To find which of 9 crystals of space group P3m1 has a minimum direct gap of 1.18 eV within 0.02 eV, we run revPBE calculations in GPAW, one candidate at a time. The structures used here come from a prior relaxation with PBE+D3(BJ). For guidance, the table below gives the known mean atomic mass of every candidate.

```
candidate,mean atomic mass (u)
WMoTeS3,83.9
ZrSn2Se3S3,73.5
TiSn2Se3S3,68.7
W2TeS3,98.6
HfSnSe3S,94.4
GeSn2Se3S3,71.5
W4TeSe7,118.0
HfSn2Se3S3,83.2
Mo2TeS3,69.3
```

Looking at earlier results for crystals of space group P3m1, a higher mean atomic mass usually comes with a larger minimum direct gap. The search makes use of this. Starting with GeSn2Se3S3, the calculation gives 0.76 eV. The value falls short, so we move to HfSnSe3S, with a higher mean atomic mass of 94.4 u, and obtain 1.00 eV. Since the result is below the target, the next candidate should have a higher mean atomic mass. We pick W2TeS3 (98.6 u), which gives 1.08 eV. With the result below the target, we try W4TeSe7, whose mean atomic mass of 118.0 u is higher. Its result is 1.19 eV. That makes it the crystal the search was after, and it ends after four runs.